Which of the 14 crystals of space group Cm has a density within 0.200 g/cm³ of 6.611 g/cm³? I calculated the candidates in turn with PBE, using CP2K. Below, the candidates are listed with their mean atomic mass, known in advance.

| candidate | mean atomic mass (u) |
|---|---|
| Ga2Ni3Sn2 | 79.0 |
| Ga2In2SbP3 | 73.0 |
| Si2Ge3Pb5 | 131.0 |
| Ge2Sn2Te3Se | 105.6 |
| Lu2SiGeO7 | 51.1 |
| Ta3NbCN3 | 86.2 |
| Hf3Si4Ge7 | 82.6 |
| LaYTa2O8 | 59.8 |
| Ge3Sn2Te5 | 109.3 |
| SiGe2PbS5 | 60.1 |
| CaZn3O4 | 37.5 |
| Al5InAs2P4 | 43.6 |
| CaMg2CdS4 | 41.2 |
| Ge2BiSbSe5 | 96.8 |

Among crystals of space group Cm, a higher mean atomic mass has generally gone together with a higher density in earlier results. The selection here is guided accordingly.

1. For the first candidate, Ga2In2SbP3, the density comes out as 4.676 g/cm³.
2. That is too low, so the next candidate should have a higher mean atomic mass: Ge2BiSbSe5, at 96.8 u. It gave 5.591 g/cm³.
3. A linear estimate from the last two points places the target near a mean atomic mass of 123.3 u. The closest remaining candidate is Si2Ge3Pb5, at 131.0 u, which yielded 6.680 g/cm³.

At 6.680 g/cm³, Si2Ge3Pb5 satisfies the target of 6.611 g/cm³, after three runs in total.